## Finding the biaxial strain in the (001) plane at which Tl2SnTe3 (C2/m) reaches a target in-plane stress

Goal: find the biaxial strain in the (001) plane that gives Tl2SnTe3 (C2/m) an in-plane stress of 0.434 GPa, to within 0.100 GPa. Method: rev-vdW-DF2 in VASP 6.6.1. The setting is limited to a fixed set. It can take -2.4, -1.2, +1.2 and +2.4 %, and nothing in between.

The first run is at -1.2 %. It gives -0.585 GPa.

So far the value is too low. Physics helps here: more stretching needs more tensile stress. The next run therefore uses +1.2 % and gives 0.499 GPa.

This meets the target of 0.434 GPa. The search took two runs.